# Setting the mean nearest-neighbour distance of RbTe2Se6 (R-3m) by variation of pressure

Task: find the pressure at which RbTe2Se6 (R-3m) has a mean nearest-neighbour distance of 2.703 Å (tolerance 0.002 Å). Calculations are run with PBEsol in the unnamed code. Calculations can be carried out at 0, 1, 2 and 3 GPa and at no other settings.

Run 1, at 0 GPa: 2.717 Å. Result so far: too high. It is known that pressure usually brings the atoms closer together. Accordingly, 1 GPa was run next and gave 2.703 Å. The value is within the tolerance, and the search was stopped here, after two runs.